Finding a target maximum zone-centre phonon frequency without LO shift among crystals of space group F-43m that contain selenium

Among 10 crystals of space group F-43m that contain selenium, we want one whose maximum zone-centre phonon frequency without LO shift is 261 cm⁻¹, within 30 cm⁻¹. The maximum zone-centre phonon frequency without LO shift is calculated for each candidate in turn, with SevenNet-l3i5 in SevenNet.

For each candidate, the volume per atom from earlier calculations is listed below.

| candidate | volume per atom (Å³) |
|---|---|
| SrCaCrBiSe6 | 28.5 |
| Ga5CuSe8 | 22.4 |
| LiAlFe4Se8 | 19.4 |
| LiAlNi4Se8 | 19.5 |
| SrCrPbBiSe6 | 28.6 |
| SrCrCdBiSe6 | 28.5 |
| Al5CuSe8 | 21.5 |
| InBSeF4 | 15.1 |
| CaSeO4 | 17.2 |
| GaW4Se8 | 20.9 |

Earlier results for crystals of space group F-43m that contain selenium show that a larger volume per atom mostly goes with a lower maximum zone-centre phonon frequency without LO shift. We use that to guide the choice.

1. Starting with LiAlFe4Se8, we get a maximum zone-centre phonon frequency without LO shift of 390 cm⁻¹.
2. That is too high, so we move to a crystal with a larger volume per atom: Al5CuSe8, at 21.5 Å³. It gives 364 cm⁻¹.
3. Too high. Next is Ga5CuSe8, whose volume per atom is larger at 22.4 Å³, and it gives 236 cm⁻¹.

So this is the one, and the search ends here.